Searching crystals that contain tin for a given density of states near the Fermi level

Which of 13 crystals that contain tin has a density of states near the Fermi level of 0.444 states/eV per atom, within 0.010 states/eV per atom? To answer this, the candidates are calculated one at a time with PBE+SOC in GPAW. The structures used here come from an earlier relaxation with PBE.

The mean atomic mass is already known for all candidates. It is given in the table below.

| candidate | structure | mean atomic mass (u) |
|---|---|---|
| Mg2Sn | antifluorite | 55.8 |
| SiGe4Sn3 | Amm2 | 84.3 |
| InAgSn | P3m1 | 113.8 |
| Pt6SiGeSn | P-6 | 154.4 |
| Cu3Sn | Pmmn | 77.3 |
| Pd6SiGeSn | P-6 | 95.3 |
| Ni3Ag3Sn2 | P-4m2 | 92.1 |
| Sn5C3 | P-43m | 78.7 |
| Si2Ge2SnC | Cm | 55.4 |
| CuSn | NiAs type | 91.1 |
| CaCdSn2 | P4/mmm | 97.5 |
| Si3GeSn4 | Pm | 79.0 |
| ZrSnSe4 | P-4m2 | 87.6 |

Earlier results for crystals that contain tin show that those with a higher mean atomic mass mostly have a higher density of states near the Fermi level. This guides the choice.

The search begins with Mg2Sn, which gives 0.095 states/eV per atom. This lies below the target. A crystal with a higher mean atomic mass is tried next: InAgSn, at 113.8 u. The result is 0.445 states/eV per atom. The value is close enough to 0.444 states/eV per atom. This crystal is therefore the answer.